Matching a wanted defect formation energy within titanium vacancies

Among 12 titanium vacancies, we are looking for a defect formation energy of 1.59 eV, within 0.30 eV, calculating one candidate after another with PBE in GPAW. For each candidate, the outward shift of the neighbours is known from calculations done before. The values are:

```
candidate   crystal structure                                      defect  mean outward shift of neighbours (Å)
ZrHfTi2O8               I-4m2  Ti vacancy (site 2 of 2), cell of 35 atoms                                  0.22
ZrTiSi4                  Amm2                Ti vacancy, cell of 29 atoms                                 -0.09
Ti7NiSi8                   Cm  Ti vacancy (site 4 of 5), cell of 31 atoms                                 -0.14
Hf2TiC3                 P-3m1                Ti vacancy, cell of 23 atoms                                  0.09
Hf2Ti3NbC6               C2/m  Ti vacancy (site 2 of 2), cell of 23 atoms                                  0.05
Ti4Si3Ge                 Fmmm  Ti vacancy (site 2 of 2), cell of 31 atoms                                 -0.03
TiWC                     P3m1                Ti vacancy, cell of 26 atoms                                  0.07
TiTaRe2               Heusler                Ti vacancy, cell of 31 atoms                                  0.00
Ti4H5                   P-42m                Ti vacancy, cell of 35 atoms                                 -0.13
TiPtGe           half-Heusler                Ti vacancy, cell of 23 atoms                                  0.00
Ti4InSbC2               P-6m2  Ti vacancy (site 2 of 2), cell of 31 atoms                                  0.09
Ti2SnC               P6_3/mmc                Ti vacancy, cell of 31 atoms                                  0.09
```

We lean on earlier results for titanium vacancies, in which a larger outward shift of the neighbours mostly goes together with a higher defect formation energy.

We began with the Ti vacancy in Ti4InSbC2, whose defect formation energy comes out at 4.46 eV. To bring the value down to the target, we chose a crystal with a smaller outward shift of the neighbours, namely the Ti vacancy in TiTaRe2 at 0.00 Å. The result is 5.64 eV. The result for the Ti vacancy in TiTaRe2 moved away from the target, against the rule of thumb, so the outward shift of the neighbours is not all that matters. We carry on with the search. To bring the value down to the target, we chose a crystal with a smaller outward shift of the neighbours, namely the Ti vacancy in Ti4H5 at -0.13 Å. The result is 1.56 eV. So this is the crystal we were looking for, and the search ends after three runs.